**The Young's modulus across crystals of space group P2_1 and the search for a target value**

The task is to find, among 12 crystals of space group P2_1, a crystal whose Young's modulus is 296 GPa, within 10 GPa. Each candidate is calculated in turn with MACE-MPA-0+D3(BJ) as implemented in MACE.

Earlier calculations provide the volume per atom for every candidate. These values are collected below.

\begin{tabular}{lr}
\hline
candidate & volume per atom (Å³) \\
\hline
CoIrSi2 & 11.79 \\
NiRuSi2 & 11.76 \\
Cd3S3O10 & 13.65 \\
SiGeSn2O8 & 10.44 \\
Hf2AsClO2 & 15.66 \\
YAlGaN3 & 12.73 \\
YTaO4 & 12.05 \\
Cd3Te3O10 & 14.80 \\
CaLiGeHO4 & 11.54 \\
CaLiSnHO4 & 12.57 \\
SiGeN2O & 12.87 \\
CaLiSiHO4 & 10.81 \\
\hline
\end{tabular}

Among crystals of space group P2_1, a larger volume per atom has mostly gone together with a lower Young's modulus in earlier results, and the choice of candidates is guided by this.

1. The search begins with YTaO4. Its Young's modulus is 204 GPa.
2. This is too low, so a crystal with a smaller volume per atom comes next: SiGeSn2O8, whose volume per atom is 10.44 Å³. It gives 301 GPa.

The result for SiGeSn2O8, 301 GPa, is within the tolerance, which completes the search after two runs.